Which of 10 crystals of space group I-4m2 has a bulk modulus of 272 GPa, within 9 GPa? I calculate the bulk modulus with PBEsol in the unnamed plane-wave code, one candidate at a time.

I list below the known formation energy of the candidates, as obtained in earlier calculations.

```
candidate	formation energy (eV/atom)
ZrHfTi2N4	-1.8656
Be4CdTe5	-0.3245
Al2CuAsS2	-0.6694
Al2CuAsTe2	-0.3272
In3AsP2	-0.1984
TiTaNb2C4	-0.7540
Al2CuAsSe2	-0.5337
ZrHf2TiN4	-1.8730
Cd3Te2Se	-0.4335
K5BaSrSb3	-0.5987
```

Earlier results for crystals of space group I-4m2 show that those with a higher formation energy mostly have a smaller value of bulk modulus. I use this to choose the next candidate.

For Al2CuAsTe2, the first candidate, the bulk modulus comes out as 62 GPa. That is too low, so I take a crystal with a lower formation energy next: ZrHfTi2N4, whose formation energy is −1.8656 eV/atom. It gives 280 GPa. With this crystal the search is complete after two runs.